## Finding the biaxial strain in the (0001) plane at which In2AsP (R3m) reaches a set mean nearest-neighbour distance

We look for the biaxial strain in the (0001) plane that brings the mean nearest-neighbour distance of In2AsP (R3m) to 2.603 Å, within 0.002 Å, calculating each setting with PET-OMat-S in UPET 0.3.1. Only the settings -2, -1, 0, +1 and +2 % are available, so the search is limited to these values.

First setting: -1 %. Result: 2.598 Å.

So far the result is too low. We know that stretching a crystal usually moves its atoms apart, so the next run uses +1 %. It gives 2.617 Å.

Between -1 % and +1 % the value crosses the target, so we place the next run at 0 %. The result is 2.607 Å.

The search stops here. The results for -1 % and 0 %, adjacent settings, enclose the target of 2.603 Å, but neither is close enough. We record 0 %, with 2.607 Å, as the closest, and estimate by linear interpolation that the target would be reached at about -0.4 %.

The runs described above are summarized below in the order they were performed.

| strain (%) | mean nearest-neighbour distance (Å) |
|---|---|
| -1 | 2.598 |
| 1 | 2.617 |
| 0 | 2.607 |